**Pressure needed for a given minimum direct gap in MgO (rock salt)**

For MgO (rock salt), the aim is to locate the pressure at which the minimum direct gap equals 4.840 eV within 0.030 eV. The runs below were done with PBEsol in Quantum ESPRESSO. Calculations for this entry are available only at 0, 3, 6 and 12 GPa.

The search begins at 0 GPa, where the result is 4.673 eV.

The opening run sat at the end of the available range and fell short of the target. Only one direction is left to try, so 6 GPa follows, with a result of 5.022 eV.

Taking a straight line through the previous two runs, the target falls at about 2.9 GPa, and the closest setting that can be used, 3 GPa, produces 4.852 eV.

The result lies within the allowed deviation from the target, so the search ends after three runs.